We search 16 crystals of space group R-3c for one with a minimum optical phonon frequency of 156.8 cm⁻¹, allowing 9.0 cm⁻¹ either way. Each candidate is calculated on its own, with PET-OMAD-S in UPET. Before we start, it helps to look at the volume per atom of each candidate. These values come from earlier calculations:

```
candidate  volume per atom (Å³)
AlBO3                       7.9
Pd2PtBi3                   22.2
Ga2O3                       9.7
GaF3                       11.8
Ga2Se3                     21.3
Y2Se3                      27.9
InBO3                      10.5
In2O3                      12.8
AlCl3                      20.0
Ga2S3                      18.0
La2O3                      18.0
Al2O3                       8.6
NbAl5                      15.9
In2Se3                     25.4
NaNO3                      12.5
Al2Se3                     20.4
```

To choose well, we use what earlier results show for crystals of space group R-3c, namely that a larger volume per atom mostly comes with a lower minimum optical phonon frequency.

We start with AlCl3. Its minimum optical phonon frequency comes out as 116.8 cm⁻¹. That is too low, so next we try a crystal with a smaller volume per atom: NbAl5, whose volume per atom is 15.9 Å³. It gives 154.7 cm⁻¹. This crystal meets the target of 156.8 cm⁻¹, so no more candidates need to be checked. In total the search took two runs.